## Searching among crystals that contain nitrogen for a target band gap

We screen 13 crystals that contain nitrogen for a band gap of 1.397 eV, allowing 0.100 eV, with sequential HSEsol calculations in VASP. A preceding relaxation with r2SCAN provides the crystal structures used here.

We list the known mean atomic mass of the candidates below.

| candidate | mean atomic mass (u) |
|---|---|
| YSc2Al2N5 (R3m) | 30.3 |
| Ga2PN (P3m1) | 46.1 |
| Ca3BiN (Pm-3m) | 68.6 |
| GaIn2SbN2 (Imm2) | 74.9 |
| InN (rock salt) | 64.4 |
| Pt2NCl (P-4m2) | 109.9 |
| Sn3N4 (P6_3/m) | 58.9 |
| SiSn2N4 (spinel) | 45.9 |
| Y2Sc3In3N8 (Pm) | 48.1 |
| Mg2SiGeN4 (Pc) | 25.7 |
| InN (wurtzite) | 64.4 |
| Ag3NO4 (P-43n) | 50.2 |
| Al6PN5 (Cm) | 21.9 |

The choice of candidates follows a trend seen in earlier results for crystals that contain nitrogen. In these, a higher mean atomic mass usually comes with a smaller band gap.

1. The search begins with InN (rock salt), which yields 0.895 eV.
2. A lower mean atomic mass should raise the result, so we calculate Sn3N4, with 58.9 u, and find 1.307 eV.

The value matches the target of 1.397 eV within the tolerance, so this crystal ends the search after two runs.